**Adjustment of biaxial strain in the (010) plane to reach a set Fermi velocity for SiGeP2 (Cm)**

The aim was to find the biaxial strain in the (010) plane at which the Fermi velocity of SiGeP2 (Cm) reached 11.8 ×10⁵ m/s, within 0.1 ×10⁵ m/s. This was determined by calculations with PBEsol in VASP 6.6.1. The available settings were limited to 0, +1.5, +3 and +4.5 %, and no runs were made at other values.

The run at 0 % came first and gave 13.1 ×10⁵ m/s. At the outermost setting, the first run had returned a value above the target. The search continued on the one remaining side with +1.5 %, which gave 12.9 ×10⁵ m/s. The direction was right but the step too short, and a run further on, at +3 %, followed, giving 12.4 ×10⁵ m/s. A straight line through the last two runs reached the target at about +4.8 %. The nearest available setting, +4.5 %, gave 11.9 ×10⁵ m/s. This met the tolerance, and the search stopped after four runs.